## Finding a density match among crystals of space group Imm2

Which of 11 crystals of space group Imm2 has a density of 4.4 g/cm³, within 0.2 g/cm³? Candidates are calculated one by one with LDA in SIESTA.

The table lists the known mean atomic mass of each candidate.

```
candidate,mean atomic mass (u)
Al4GaP5,33
GaIn4As4N,84
Al4GaSb5,79
TaW3Te8,146
AlGa2Sb3,89
SiGe9,68
Nb2WSnSe8,93
Ge3C2,48
Al2BP3,26
Al4GaAs5,55
MnZnCdS3,55
```

Earlier results for crystals of space group Imm2 show that a higher mean atomic mass mostly comes with a higher density. This guides the choice of candidate.

First candidate: TaW3Te8. Density: 9.9 g/cm³. Result too high. Next candidate Al4GaAs5, mean atomic mass 55 u, lower than before. Result 4.1 g/cm³. Result too low. Next candidate Al4GaSb5, mean atomic mass 79 u, higher than before. Result 4.6 g/cm³. The result is close enough to 4.4 g/cm³, so this crystal is the one. Search finished.